At which biaxial strain in the (001) plane does the density of GeO2 (P4_2/mnm) reach 6.21 g/cm³, within 0.01 g/cm³? We answer this with PBEsol calculations in VASP. Only the settings -1.6, -0.8, 0, +0.8 and +1.6 % are available for runs.

A first run at 0 % yields 6.14 g/cm³.

The current result is too low, and stretching a crystal usually lowers its density. The search therefore moves to -1.6 % and obtains 6.28 g/cm³.

A straight line through the last two runs reaches the target at about -0.80 %. The nearest available setting is -0.8 %, which gives 6.21 g/cm³.

With this result inside the tolerance, the search is complete.